We want to find the biaxial strain in the (0001) plane at which the volume per atom of CdZnS2 (P3m1) reaches 20.88 Å³, within 0.02 Å³. We answer this with calculations using LDA in GPAW. The runs are limited to -0.5, 0, +0.5 and +1 %.

We begin with a run at 0 %. It gives 21.01 Å³. It is known that stretching a crystal usually gives it more volume. The current value is too high, so the next setting was −0.5 %. This run gave 20.87 Å³. This is within the tolerance of the target, so the search ends.